Search for a specific defect formation energy among point defects in crystals that contain aluminium

Among 15 point defects in crystals that contain aluminium, I looked for one with a defect formation energy of 2.90 eV (within 0.10 eV), calculating candidates one by one with PBEsol in GPAW 26.7.0. The table below gives the outward shift of the neighbours of the candidates, taken from earlier calculations.

```json
[
  {"candidate": "AlGa5As6", "crystal structure": "P3m1", "defect": "As vacancy (site 3 of 6), cell of 47 atoms", "mean outward shift of neighbours (Å)": -0.219},
  {"candidate": "AlCuO2", "crystal structure": "P6_3/mmc", "defect": "O vacancy, cell of 31 atoms", "mean outward shift of neighbours (Å)": -0.100},
  {"candidate": "Ti2AlGa", "crystal structure": "Cmmm", "defect": "Al vacancy, +0.75% biaxial strain in the (100) plane, cell of 31 atoms", "mean outward shift of neighbours (Å)": -0.011},
  {"candidate": "Al4CoIr", "crystal structure": "P4/mmm", "defect": "Al vacancy, cell of 23 atoms", "mean outward shift of neighbours (Å)": -0.059},
  {"candidate": "AlB3P4", "crystal structure": "P-43m", "defect": "B vacancy, cell of 31 atoms", "mean outward shift of neighbours (Å)": -0.016},
  {"candidate": "Al", "crystal structure": "hcp", "defect": "Al vacancy, cell of 47 atoms", "mean outward shift of neighbours (Å)": -0.044},
  {"candidate": "AlInAsP", "crystal structure": "P3m1", "defect": "P vacancy, cell of 35 atoms", "mean outward shift of neighbours (Å)": -0.190},
  {"candidate": "Al2TeSe", "crystal structure": "–", "defect": "Se-on-Te antisite, sheet, cell of 36 atoms", "mean outward shift of neighbours (Å)": -0.071},
  {"candidate": "AlGa2As3", "crystal structure": "P3m1", "defect": "As vacancy (next to 4 Ga), cell of 23 atoms", "mean outward shift of neighbours (Å)": -0.197},
  {"candidate": "Al5As3P2", "crystal structure": "Cm", "defect": "P vacancy (site 1 of 2), cell of 29 atoms", "mean outward shift of neighbours (Å)": -0.231},
  {"candidate": "YAl2Ge2", "crystal structure": "P-3m1", "defect": "Al vacancy, cell of 29 atoms", "mean outward shift of neighbours (Å)": -0.008},
  {"candidate": "AlH3", "crystal structure": "Pnnm", "defect": "H vacancy (site 2 of 4), cell of 47 atoms", "mean outward shift of neighbours (Å)": 0.002},
  {"candidate": "Al2Au", "crystal structure": "I4/mcm", "defect": "Al-on-Au antisite, cell of 24 atoms", "mean outward shift of neighbours (Å)": 0.014},
  {"candidate": "GaAlAs2", "crystal structure": "Cm", "defect": "As vacancy (site 2 of 4), −0.8% biaxial strain in the (100) plane, cell of 31 atoms", "mean outward shift of neighbours (Å)": -0.190},
  {"candidate": "NbAl6W", "crystal structure": "C2/m", "defect": "Al vacancy (next to 8 Al, 3 Nb and 1 W), cell of 23 atoms", "mean outward shift of neighbours (Å)": -0.060}
]
```

For point defects in crystals that contain aluminium, previous results indicate that the outward shift of the neighbours and the defect formation energy tend to move in opposite directions: where the outward shift of the neighbours is larger, the defect formation energy is mostly lower. This informs the order of candidates. The calculation for the B vacancy in AlB3P4, the first candidate, gives 1.98 eV. That is too low, so the next candidate should have a smaller outward shift of the neighbours: the Se-on-Te antisite in Al2TeSe, at -0.071 Å. It gave -0.87 eV. Contrary to the expected trend, the Se-on-Te antisite in Al2TeSe took the result further from the target. The outward shift of the neighbours alone does not decide the outcome. Since the result is below the target, I chose a crystal with a smaller outward shift of the neighbours, namely the As vacancy in AlGa5As6 (-0.219 Å), which gave 2.87 eV. The result agrees with 2.90 eV, which identifies this crystal as the one sought.